The aim is to find, among 12 crystals that contain tantalum, one with a formation energy of -3.1905 eV/atom within 0.1000 eV/atom. Candidates are calculated one by one using r2SCAN in VASP 6.6.1.

The mean nearest-neighbour distance of each candidate is known from earlier calculations and is listed below.

| candidate | structure | mean nearest-neighbour distance (Å) |
|---|---|---|
| LaTaO4 | Cmmm | 2.053 |
| TiTaAl3Co3 | R-3m | 2.634 |
| TaSn2B | P3m1 | 2.430 |
| TaVSi2 | R-3m | 2.472 |
| Ca2TaBiO6 | Fm-3m | 2.202 |
| TaNbWMoAs8 | Cm | 2.579 |
| Ti2TaVO8 | Cm | 1.875 |
| TiTaNb2O8 | Pm | 1.969 |
| ScTaO4 | P-1 | 1.982 |
| TaTlF8 | Amm2 | 1.993 |
| TaSiC | P3_212 | 2.322 |
| TiTaCu6 | Pmm2 | 2.524 |

The search draws on a trend seen in earlier results for crystals that contain tantalum, where a larger mean nearest-neighbour distance mostly comes with a higher formation energy.

The search starts with TaSiC. Its formation energy comes out at 0.4397 eV/atom. The result lies above the target. We therefore move to a smaller mean nearest-neighbour distance and try TiTaNb2O8 (1.969 Å), which gives -2.9673 eV/atom. As the value exceeds the target, a crystal with a smaller mean nearest-neighbour distance is chosen next. This is Ti2TaVO8, at 1.875 Å, and the result is -3.1465 eV/atom. This crystal meets the target of -3.1905 eV/atom, which concludes the search after three runs.